### A search of films with (11-20) faces for a given surface energy

Exercise: which of 15 films with (11-20) faces has a surface energy of 0.78 J/m², within 0.08 J/m²? The surface energy is calculated one candidate at a time with PET-OMat-S in UPET 0.3.1.

From earlier calculations, the candidates have the following mean nearest-neighbour distance:

<table>
<tr><th>candidate</th><th>crystal structure</th><th>film</th><th>mean nearest-neighbour distance (Å)</th></tr>
<tr><td>TiAl2Ni3(11-20)</td><td>P-3m1</td><td>8.2 Å</td><td>2.46</td></tr>
<tr><td>KLiNb2Se4(11-20)</td><td>P-3m1</td><td>7.0 Å</td><td>2.63</td></tr>
<tr><td>ScInN2(11-20)</td><td>R-3m</td><td>8.1 Å</td><td>2.19</td></tr>
<tr><td>BaPt(11-20)</td><td>NiAs type</td><td>12.5 Å</td><td>2.96</td></tr>
<tr><td>GaInSb2(11-20)</td><td>P3m1</td><td>9.1 Å</td><td>2.73</td></tr>
<tr><td>AlGa2As3(11-20)</td><td>P3m1</td><td>10.1 Å</td><td>2.47</td></tr>
<tr><td>NbVN2(11-20)</td><td>P-6m2</td><td>8.5 Å</td><td>2.04</td></tr>
<tr><td>MgZnCdTe3(11-20)</td><td>P3m1</td><td>6.8 Å</td><td>2.72</td></tr>
<tr><td>Ga3AlAs4(11-20)</td><td>P3m1</td><td>8.0 Å</td><td>2.46</td></tr>
<tr><td>AgBiAsI(11-20)</td><td>P3m1</td><td>8.5 Å</td><td>2.74</td></tr>
<tr><td>ScAlGaN3(11-20)</td><td>P3m1</td><td>7.6 Å</td><td>2.01</td></tr>
<tr><td>MgZn4Te5(11-20)</td><td>R3m</td><td>4.3 Å</td><td>2.63</td></tr>
<tr><td>CaPbTe2(11-20)</td><td>R-3m</td><td>4.5 Å</td><td>3.03</td></tr>
<tr><td>TiS(11-20)</td><td>WC type</td><td>8.2 Å</td><td>2.43</td></tr>
<tr><td>AuPdSn2(11-20)</td><td>P-3m1</td><td>6.3 Å</td><td>2.73</td></tr>
</table>

For films with (11-20) faces, earlier results indicate that the surface energy is mostly lower where the mean nearest-neighbour distance is larger. The choice of candidates follows this trend.

Start with TiS(11-20). The result is 1.42 J/m². The value exceeds the target, so the choice moves to a larger mean nearest-neighbour distance. KLiNb2Se4(11-20) (2.63 Å) gives 0.81 J/m². This crystal is the one sought, and the search ends.